## The defect formation energy of yttrium vacancies and a search for a target value

There are 11 yttrium vacancies to choose from. The aim is a defect formation energy of 10.035 eV, within 0.200 eV. Candidates are calculated one after the other with PBE in Quantum ESPRESSO.

Earlier calculations give the outward shift of the neighbours of each candidate. The table lists them.

| candidate | crystal structure | defect | mean outward shift of neighbours (Å) |
|---|---|---|---|
| Y2MgTe4 | P-6m2 | Y vacancy, cell of 27 atoms | 0.0 |
| YTaO4 | P2/c | Y vacancy, cell of 23 atoms | 0.2 |
| Na3CaYSe4 | P-43m | Y vacancy, cell of 35 atoms | 0.7 |
| Y2SeO2 | P-3m1 | Y vacancy, cell of 29 atoms | 0.3 |
| Y2ScAlN4 | P2/m | Y vacancy (site 1 of 2), cell of 31 atoms | 0.1 |
| YSc2N3 | C2/m | Y vacancy, cell of 23 atoms | 0.1 |
| YB2 | P6/mmm | Y vacancy, cell of 23 atoms | 0.0 |
| YSc2AlN4 | P2 | Y vacancy (site 1 of 2), cell of 31 atoms | 0.1 |
| YSc2InN4 | R3m | Y vacancy, cell of 31 atoms | 0.1 |
| Y3Sc4InN8 | Pm | Y vacancy (site 3 of 3), cell of 31 atoms | 0.1 |
| YAl2N3 | P-3m1 | Y vacancy, cell of 23 atoms | 0.1 |

We use a rule from earlier results for yttrium vacancies. In these crystals, the defect formation energy mostly rises with the outward shift of the neighbours. So a larger outward shift of the neighbours points to a higher defect formation energy.

1. The first crystal tried is the Y vacancy in YB2. The result is 4.617 eV.
2. Since the result is too low, the next candidate has a larger outward shift of the neighbours. It is the Y vacancy in Y2SeO2, whose outward shift of the neighbours is 0.3 Å. The calculation gives 10.035 eV.

The value meets the target of 10.035 eV. The search ends with this crystal.